The aim of this search is to find the strain along [100] under uniaxial stress at which the mean nearest-neighbour distance of PtSi (Pnma) reaches 2.430 Å, within 0.001 Å. The question is answered with PBEsol calculations in VASP. The calculations are possible at the settings -1, 0, +1 and +2 % and at no others.

At +2 %, the first run gives a value of 2.432 Å. Stretching a crystal usually moves its atoms apart, as is known from physics. With the current value too high, this fixes the side on which the next setting lies, and 0 % was therefore run. Its result was 2.422 Å. The target is enclosed by the runs at 0 % and +2 %. A calculation at +1 %, which lies between them, gives 2.427 Å. No available setting meets the target. The neighbouring settings +1 % and +2 % give results on either side of 2.430 Å, but both lie outside the tolerance. Of the two, +2 % comes closer, with 2.432 Å, and a linear interpolation between them places the target at about +1.6 %.